The task is to find, among 14 crystals that contain magnesium, a crystal whose formation energy is -0.63 eV/atom within 0.10 eV/atom. I run PBEsol in VASP 6.6.1 for one candidate after another.

Earlier calculations give the volume per atom for each candidate, as listed here.

| candidate | volume per atom (Å³) |
|---|---|
| Mg3ZnS4 (C2/m) | 17.0 |
| Mg3HgSe2S2 (Pmm2) | 25.0 |
| MgCd2HgS4 (Cm) | 24.4 |
| Mg3GaInO6 (R3m) | 11.8 |
| Mg2ZnCuO4 (P4mm) | 9.4 |
| MgHg2Se2S (P3m1) | 21.3 |
| MgNb3 (Cu3Au type) | 17.8 |
| MgGeO2 (Cmc2_1) | 11.8 |
| MgCu3O4 (Amm2) | 11.9 |
| MgNi2Si (P6_3/mmc) | 13.1 |
| MgZnSi2GeO8 (Cm) | 10.7 |
| NaMgF3 (Pnma) | 11.2 |
| Mg2TiO4 (P-3m1) | 11.3 |
| Rb2LuYMg8Sb8 (C2/m) | 29.0 |

For crystals that contain magnesium, a larger volume per atom has mostly gone with a higher formation energy in earlier results, and this guides my choice.

My first calculation is for Mg2ZnCuO4, which gives -1.87 eV/atom. The result is below the target. I therefore choose Mg3ZnS4, with a larger volume per atom of 17.0 Å³, and get -1.24 eV/atom. By a straight line through the two latest results, the target should lie at a volume per atom near 24.4 Å³. The remaining crystal closest to this is MgCd2HgS4 (24.4 Å³). Its result is -0.70 eV/atom. This is the crystal I was after, which ends the search.